Target: a band gap of 0.42 eV, within 0.05 eV, for one of 9 crystals that contain antimony. Calculations are done one at a time with AM05 in Elk 10.4.9. Relaxation of the structures was done separately, with r2SCAN, before the runs listed here.

The mean atomic mass, already known, is listed for each candidate:

| candidate | mean atomic mass (u) |
|---|---|
| In4SbAs3 (P-43m) | 100.73 |
| Ga4SbAs2P (R3m) | 72.68 |
| Al4SbAs3 (P-43m) | 56.81 |
| PdSbSe (P2_13) | 102.38 |
| AlSb (zinc blende) | 74.37 |
| AlGa2Sb3 (I-4m2) | 88.62 |
| AlSbO3 (cubic perovskite) | 39.35 |
| LaAl2SbO6 (P4/mmm) | 41.06 |
| In4SbAs2P (R3m) | 95.23 |

Among crystals that contain antimony, a higher mean atomic mass mostly goes with a smaller band gap, according to earlier results. The choice follows this.

For In4SbAs2P, taken first, the band gap is 0.00 eV.

The result lies below the target. The next candidate therefore has a lower mean atomic mass: AlGa2Sb3, at 88.62 u, which gives 0.36 eV.

To bring the value up, AlSb is chosen (mean atomic mass 74.37 u, lower). Result: 1.23 eV.

Nothing found. The rule and the results so far put the wanted mean atomic mass between 74.37 u and 88.62 u. No candidate left untried lies in that window. Nearest was AlGa2Sb3, at 0.36 eV.